## Which of the crystals that contain hydrogen had the wanted minimum direct gap

To find which of 10 crystals that contain hydrogen reached a minimum direct gap of 1.15 eV, within 0.10 eV, candidates were calculated singly with LDA in FLEUR. The structures used here had first been relaxed with PBEsol.

The mean atomic mass was already known for every candidate, as the table below lists.

```
candidate            mean atomic mass (u)
SrHF (half-Heusler)                 35.88
Sr2FeH6 (Fm-3m)                     26.35
BaAlSiH (P3m1)                      48.35
CsH (rock salt)                     66.96
YbH2 (Pnma)                         58.36
Li2PtH4 (I4/mmm)                    30.43
MgH2 (rutile)                        8.77
BaGaSiH (P3m1)                      59.04
BaH2 (Pnma)                         46.45
CaH2 (Pnma)                         14.03
```

For crystals that contain hydrogen, earlier results suggested that a higher mean atomic mass usually meant a smaller minimum direct gap, so the search followed that lead. The search began with BaGaSiH, which gave 0.79 eV. Since the value was below the target, YbH2 was tried next, with a lower mean atomic mass of 58.36 u. The result was 0.30 eV. The value for YbH2 ended up further from the target, so the mean atomic mass evidently did not settle everything. The search proceeded. Since the value was below the target, BaH2 was tried next, with a lower mean atomic mass of 46.45 u. The result was 3.07 eV. A straight line through the last two results put the target at a mean atomic mass of about 54.71 u. Of the remaining candidates, BaAlSiH came nearest, with 48.35 u, and it gave 1.16 eV. That was close enough to 1.15 eV, so this crystal was the one the search had been looking for. It took four runs.